Among 11 crystals that contain gallium, we search for one with a band gap of 1.600 eV within 0.060 eV. Candidates are computed one by one using PBE in CP2K 2026.2. Before the present calculations, each structure was relaxed with PBEsol. The mean atomic mass of each candidate is already known and listed below.

| candidate | structure | mean atomic mass (u) |
|---|---|---|
| GaPt | P2_13 | 132.40 |
| ScGa4In3N8 | P1 | 48.77 |
| Mg2Sc2AlGaO8 | Pm | 25.94 |
| LaGa2BiS6 | P4/mmm | 67.97 |
| GaInSe2 | P4/mmm | 85.62 |
| ScGaCu2O4 | P312 | 38.22 |
| Lu6AlGaC2 | P4/mmm | 117.05 |
| Sc2AlGaN4 | Imm2 | 30.33 |
| GaP | zinc blende | 50.35 |
| Al2Ga3Sb4P | Imm2 | 78.11 |
| GaFeO3 | R3c | 34.71 |

Guided by earlier results for crystals that contain gallium, in which a higher mean atomic mass mostly accompanies a smaller band gap, the search picks candidates accordingly.

The first candidate, Lu6AlGaC2, gives a band gap of 0.000 eV. Next is LaGa2BiS6, whose mean atomic mass of 67.97 u is lower. Its result is 0.000 eV. A lower mean atomic mass is needed, and Mg2Sc2AlGaO8 (25.94 u) is calculated next, returning 3.711 eV. Following a straight line through the last two results points to a mean atomic mass of roughly 49.85 u. The nearest candidate, GaP with 50.35 u, gives 1.610 eV. With this, the crystal sought is found after four runs.